The question for HfNiSn (half-Heusler) is at which share of Hf replaced by Ti its shear modulus reaches 84.5 GPa, within 0.5 GPa. We answer it with PBEsol calculations in VASP. The available settings are 0, 25, 50, 75 and 100 %, and any answer must come from this list.

The first run, at 50 %, gives 78.3 GPa. That is too low, and one run does not tell us which way to go, so we made a second run at 75 %. It gives 75.8 GPa. That moved away from the target, so we turned around and ran 25 %, which gives 81.3 GPa. Since the last step did not go far enough, the next setting is 0 %, further in the same direction, with a result of 84.6 GPa. This result is inside the tolerance, so the search is complete. For exactly 84.5 GPa, interpolation between the runs gives a setting of about 0.8 %.